A crystal with a maximum zone-centre phonon frequency without LO shift of 307 cm⁻¹ (tolerance 20 cm⁻¹) is sought among 13 crystals of space group I4/mmm. Each candidate is calculated in turn, using LDA in VASP 6.6.1. For reference, the mean nearest-neighbour distance of each candidate, known from previous calculations, is tabulated here.

| candidate | mean nearest-neighbour distance (Å) |
|---|---|
| Ti2Ag | 2.78 |
| Sc2InN3 | 2.20 |
| BaAl4 | 2.82 |
| Al4CuW | 2.56 |
| ZrTi4N5 | 2.07 |
| CsZn2Al2 | 2.81 |
| NaZn2In2 | 2.79 |
| NbAl3 | 2.69 |
| Li2P2C | 2.00 |
| Sc2GaN3 | 2.14 |
| Sc2AlN3 | 2.08 |
| SrAl2Ag2 | 2.75 |
| Zr2Au | 2.93 |

Previous results show that, for crystals of space group I4/mmm, the mean nearest-neighbour distances and maximum zone-centre phonon frequencies without LO shift mostly move in opposite directions: a larger mean nearest-neighbour distance goes with a lower maximum zone-centre phonon frequency without LO shift. The choice was made accordingly.

CsZn2Al2 is calculated first: 238 cm⁻¹. To raise the value, SrAl2Ag2 is calculated (mean nearest-neighbour distance 2.75 Å, smaller): 314 cm⁻¹. The crystal sought is therefore this one. No further candidates were examined.